This search examines 8 crystals of space group I4_1/amd for a mean nearest-neighbour distance of 2.34 Å, with a tolerance of 0.03 Å. Each candidate is calculated individually with PBE, using Quantum ESPRESSO. Known values of the mean atomic mass are listed for each candidate in the table below.

| candidate | mean atomic mass (u) |
|---|---|
| YPO4 | 30.6 |
| Cu2Te | 84.9 |
| ZrHfN2 | 74.4 |
| TlReS4 | 86.5 |
| Ti2N | 36.6 |
| Sn | 118.7 |
| V2H | 34.3 |
| YAsO4 | 38.0 |

In earlier results for crystals of space group I4_1/amd, the crystals with a higher mean atomic mass mostly also have a larger mean nearest-neighbour distance. The search makes use of this.

Starting with Ti2N, one obtains a mean nearest-neighbour distance of 2.05 Å. Since the result is too low, the search moves to a higher mean atomic mass. The candidate ZrHfN2, whose mean atomic mass is 74.4 u, gives 2.26 Å. The last two results, joined by a straight line, point to a mean atomic mass of about 88.8 u. Calculation for the nearest remaining candidate, TlReS4 with 86.5 u, returns 2.36 Å. It is thus the crystal that was sought, and the search ends here.